Dependence of the volume per atom of BaO (rock salt) on pressure

For BaO (rock salt), the pressure that gives a volume per atom of 19.15 Å³ within 0.08 Å³ is determined with rigid-ion Morse, using LAMMPS. Only the settings 0, 1.5, 3 and 6 GPa are available for runs.

A value of 20.81 Å³ results from the initial run at 0 GPa. The value obtained so far is too high. Since pressure lowers the volume per atom, 3 GPa was run next, and 19.86 Å³ was obtained. By linear estimate, the target should be reached at about 5.2 GPa. The next run is therefore made at 6 GPa, which gives 19.11 Å³. The tolerance is met, and the search is concluded after three runs.

All runs described above are listed below in the order in which they were made.

```json
[
  {"pressure (GPa)": 0, "volume per atom (Å³)": 20.81},
  {"pressure (GPa)": 3, "volume per atom (Å³)": 19.86},
  {"pressure (GPa)": 6, "volume per atom (Å³)": 19.11}
]
```